Among 12 crystals that contain tin, a crystal is sought whose maximum zone-centre phonon frequency without LO shift is 259.0 cm⁻¹, to within 30.0 cm⁻¹. For this purpose the maximum zone-centre phonon frequency without LO shift is calculated candidate by candidate with PBE using the unnamed plane-wave code. Earlier calculations provide the volume per atom for every candidate. These values are collected in the following table.

```
candidate  structure  volume per atom (Å³)
NiPtSn2        P-3m1                  19.2
Cs2SnI6        Fm-3m                  48.5
MgCdSn2O6         R3                  12.6
HfSn3O8         C2/m                  12.7
AlSn       NiAs type                  24.2
SnO2          P6_222                  23.2
Ni2AuSn      Heusler                  14.9
MgSnN2          P3m1                  14.5
RuSn2         rutile                  24.3
SrZnSn2O6     P4/mmm                  13.4
Sr2HfSnO6      Fm-3m                  14.1
CdSnTeS          R3m                  26.8
```

For crystals that contain tin, a larger volume per atom has mostly been found to go with a lower maximum zone-centre phonon frequency without LO shift in earlier results, and the choice of the next candidate is guided accordingly. A value of 161.3 cm⁻¹ results for CdSnTeS, the first candidate. The value is too low. The next candidate is therefore SnO2, whose volume per atom is smaller, at 23.2 Å³, and for which 856.5 cm⁻¹ is obtained. From a straight line through the two most recent results, a volume per atom of about 26.3 Å³ is expected to meet the target. The next candidate is RuSn2, whose volume per atom of 24.3 Å³ comes closest, and the result is 243.8 cm⁻¹. The result lies within the tolerance of the target, so this is the crystal that was looked for, and the search is concluded after three runs.